Which of 16 crystals of space group Amm2 that contain oxygen has a density of 6.30 g/cm³, to within 0.20 g/cm³? Candidates are calculated one after another with LDA in VASP.

The mean atomic mass of each candidate is already known and is listed below.

```
candidate  mean atomic mass (u)
VAlPb2O6                     59
Mg2HfPbO6                    53
SnPbO3                       75
KHf2AlO6                     52
Sr2LaNbO6                    50
TaNbAg2O6                    59
Zn5Cd3O8                     50
YAuS2O8                      40
Sr2LuNbO6                    54
BaCaHf2O6                    63
Sr2TiSnO6                    44
TiWO5                        45
NaLaZr2O6                    44
VSbO5                        36
Sr2ZrTiO6                    41
WMoO5                        51
```

The search is guided by earlier results for crystals of space group Amm2 that contain oxygen: in these, a higher mean atomic mass is mostly accompanied by a higher density.

Sr2LaNbO6 is taken as the starting candidate, and its density is found to be 5.00 g/cm³.

With the value too low, VAlPb2O6 is chosen next for its higher mean atomic mass of 59 u. The calculation returns 8.73 g/cm³.

Linear estimation from the two latest results points to a mean atomic mass near 53 u. The remaining candidate closest to this is Mg2HfPbO6 (53 u), for which the result is 6.22 g/cm³.

This lies within the tolerance around the target of 6.30 g/cm³, so this crystal is the one sought. The search required three runs.